# Controlling the density of Sr2LiReO6 (Fm-3m) by strain along [111] under uniaxial stress

For Sr2LiReO6 (Fm-3m), we seek the strain along [111] under uniaxial stress at which the density comes to 6.387 g/cm³ within 0.007 g/cm³, using PBEsol calculations in the unnamed plane-wave code. Calculations are available only at 0, +1, +2 and +3 %, so the answer must be chosen from these settings.

In the first run, at 0 %, the value obtained is 6.479 g/cm³. Because stretching a crystal usually lowers its density, a value that is too high calls for a move to +2 %. That setting gives 6.407 g/cm³. A straight line through the two latest results gives about +2.6 % for the target. The nearest available setting, +3 %, yields 6.370 g/cm³. Between the neighbouring settings +2 % and +3 % the result crosses 6.387 g/cm³, but no available setting lands within the tolerance. The closest is +3 %, at 6.370 g/cm³. A linear estimate puts the crossing at about +2.5 %.

A complete list of the runs, in the order they were made, appears in the table below.

```json
[
  {"strain (%)": 0, "density (g/cm³)": 6.479},
  {"strain (%)": 2, "density (g/cm³)": 6.407},
  {"strain (%)": 3, "density (g/cm³)": 6.370}
]
```